Which of these 12 films that contain sulfur has a minimum direct gap of 1.3 eV, within 0.1 eV? We'll check them one by one, using PBEsol in GPAW 26.7.0.

Each candidate has a known mean nearest-neighbour distance from earlier calculations. They are listed below.

| candidate | crystal structure | film | mean nearest-neighbour distance (Å) |
|---|---|---|---|
| Bi2SO2(100) | I4/mmm | 7.6 Å | 2.2794 |
| Zn2SeS(11-20) | P3m1 | 5.8 Å | 2.3006 |
| CaSO4(001) | Cmcm | 3.5 Å | 1.6402 |
| MgZnHgS3(11-20) | P3m1 | 4.0 Å | 2.2856 |
| LiGaS2(10-10) | P-3m1 | 9.2 Å | 2.4485 |
| MgCdS2(001) | – | 10 Å, Cd at the surface | 2.6159 |
| SnPb2S3(010) | Immm | 8.8 Å | 2.8240 |
| GeS2(110) | I-42d | 11.8 Å | 2.1879 |
| NaBiS2(11-20) | R-3m | 8.0 Å | 2.6209 |
| Zn3BeSeS3(11-20) | P3m1 | 7.5 Å | 2.2084 |
| Zn4Te2SeS(11-20) | P3m1 | 4.1 Å | 2.3893 |
| Sn2TeS(11-20) | R-3m | 4.3 Å | 2.6959 |

Here is a useful trend. Among films that contain sulfur, when the mean nearest-neighbour distance is larger, the minimum direct gap is mostly smaller. Earlier results show this. We follow it.

1. Start with CaSO4(001). It comes out at 5.5 eV.
2. The value is too high, so we move to a larger mean nearest-neighbour distance. We take Sn2TeS(11-20) (2.6959 Å) and get 1.3 eV.

That is close enough to 1.3 eV. We are done after two runs.